Search among crystals of three elements by minimum direct gap

A minimum direct gap of 3.505 eV, within 0.090 eV, is the target for a search among 9 crystals of three elements. Each candidate is calculated in turn with WC in PySCF. Before these calculations, the structures were relaxed with PBE. The table below lists the known mean atomic mass of each candidate.

| candidate | mean atomic mass (u) |
|---|---|
| CsGeBr3 (R3m) | 89.1 |
| AlBN2 (P3m1) | 16.5 |
| TiSiO4 (F-43m) | 23.3 |
| CsKBr2 (R-3m) | 83.0 |
| Zr2HfO6 (P-3m1) | 50.8 |
| Si3SnO8 (C2) | 27.6 |
| TiGeO3 (Amm2) | 33.7 |
| CsPbCl3 (cubic perovskite) | 89.3 |
| BaTiO3 (cubic perovskite) | 46.6 |

The choice is guided by earlier results for crystals of three elements, in which a higher mean atomic mass mostly came with a smaller minimum direct gap.

The minimum direct gap of BaTiO3, taken first, comes out as 1.813 eV. As the last value lies below the target, AlBN2, with a lower mean atomic mass of 16.5 u, follows. It yields 4.690 eV. From a straight line through the two most recent points, a mean atomic mass of about 28.9 u is expected to meet the target. Among those left, Si3SnO8 (27.6 u) is nearest, and its result is 3.502 eV. This is the crystal that was looked for. The search is concluded after three runs.